The aim is to find the strain along [100] under uniaxial stress at which La2MgTiO6 (P2_1/c) has a band gap of 4.786 eV, within 0.008 eV. Method: HSE06 in VASP 6.6.1. Structures had been relaxed with PBE before these calculations. The available settings are 0, +1, +2 and +3 %, and no others can be run.

Starting at +3 % gives 4.683 eV.

Starting at the extreme setting left a value that is too low. Every remaining setting lies on one side. The next run uses +1 % and gives 4.786 eV.

The result lies within the tolerance, so no further run is needed.